## Finding the pressure that gives ZrAl3 (I4/mmm) the wanted volume per atom

I want to find the pressure at which ZrAl3 (I4/mmm) has a volume per atom of 15.23 Å³, to within 0.09 Å³. The runs use PBEsol in VASP 6.6.1. The calculations can be set up at 0, 5, 10 and 15 GPa, and at no other settings.

I start at 0 GPa, which gives 17.07 Å³. So far the result is too high. It is known that pressure lowers the volume per atom. That points to 5 GPa as the next setting, and it gives 16.36 Å³. A linear estimate from the last two points puts the target near 13.0 GPa. I run at 15 GPa, the closest setting, and get 15.28 Å³. The target of 15.23 Å³ is now met within the tolerance, so the search ends after three runs.